### Finding the strain along [0001] under uniaxial stress that gives B2PN (R3m) the wanted mean nearest-neighbour distance

Which strain along [0001] under uniaxial stress gives B2PN (R3m) a mean nearest-neighbour distance of 1.697 Å, within 0.001 Å? Calculations with PET-MAD-S 1.6 in UPET will tell us. Our options for the calculation are 0, +0.8, +1.6 and +2.4 %. Any answer has to be one of these.

Our first run is at 0 %, and it returns 1.692 Å.
So far the result is too low. We know that stretching a crystal usually moves its atoms apart. That points us to +0.8 %, which comes out at 1.697 Å.
That is within the tolerance, so we stop.